**Finding the pressure that sets the mean nearest-neighbour distance of MnGaNiPt (F-43m)**

Here the pressure is varied until the mean nearest-neighbour distance of MnGaNiPt (F-43m) lies within 0.01 Å of 2.56 Å. Every run uses PBEsol and the program VASP. Runs are available at 0, 4, 8 and 12 GPa only, so the answer must be sought among these settings.

A first calculation at 0 GPa yields 2.58 Å. It is known that pressure usually brings the atoms closer together. With the present result too high, that points us towards 4 GPa, and the calculation there gives 2.56 Å. That result is close enough to the target of 2.56 Å, and the search ends after two runs.